### Finding the biaxial strain in the (001) plane that gives Ti3SiO8 (P2/m) a target volume per atom

At which biaxial strain in the (001) plane does the volume per atom of Ti3SiO8 (P2/m) come to 9.52 Å³, within 0.02 Å³? Calculations with PBEsol in SIESTA 5.4.2 answer the question. A run is possible at -3.6, -2.4, -1.2 and 0 %, and at no setting in between or beyond.

The search begins at 0 %, which gives 9.74 Å³.

So far the result is too high. Because stretching a crystal usually gives it more volume, the next run uses -1.2 % and obtains 9.64 Å³.

The last two runs, joined by a straight line, point to about -2.6 %. The closest available setting, -2.4 %, gives 9.53 Å³.

That matches the target of 9.52 Å³ within the tolerance, and the search ends after three runs.